Searching crystals of space group P3m1 that contain tin for a given lattice parameter a

Here the aim is to find, among 12 crystals of space group P3m1 that contain tin, one with a lattice parameter a of 4.364 Å, within 0.030 Å. The calculations use LAK in VASP and cover one candidate at a time.

The table below lists the mean atomic mass of each candidate. These values are already known.

```
candidate  mean atomic mass (u)
Ta4PtSnC4                108.56
Ge3Sn2C3                  61.42
CsKSn2P2                  78.56
GeSnC4                    39.90
Si4GeSn                   50.61
CuAuSn2                  124.48
Si5Sn3                    62.07
Si5Sn7                    80.95
SiSn3                     96.05
Si3Ge2Sn                  58.04
Si3Sn                     50.74
SnC                       65.36
```

Earlier work on crystals of space group P3m1 that contain tin gives a rule. A higher mean atomic mass mostly means a larger lattice parameter a. The search follows this rule.

1. The search begins with SiSn3, which gives 4.509 Å.
2. This is too high. So the next candidate should have a lower mean atomic mass. It is Si5Sn7, with a mean atomic mass of 80.95 u. It gives 4.375 Å.

So this crystal meets the target of 4.364 Å. The search stops.